# Finding the biaxial strain in the (110) plane at which Si (diamond) reaches a given strain normal to the plane

At which biaxial strain in the (110) plane does Si (diamond) have a strain normal to the plane of 0.9 %, within 0.1 %? The calculations below, done with PBEsol in SIESTA, answer this. We can only run the calculations at -1.6, -0.8, +0.8 and +1.6 %.

Run one, at +0.8 %: -0.4 %. The value so far is too low. Since a crystal that is stretched in a plane usually gets thinner across it, the next run was -0.8 %, which gave 0.4 %.

The last two runs give a linear estimate of about -1.80 %. The next run is at -1.6 %, the nearest setting, and gives 0.9 %. That is close enough to 0.9 %, so no further runs are needed.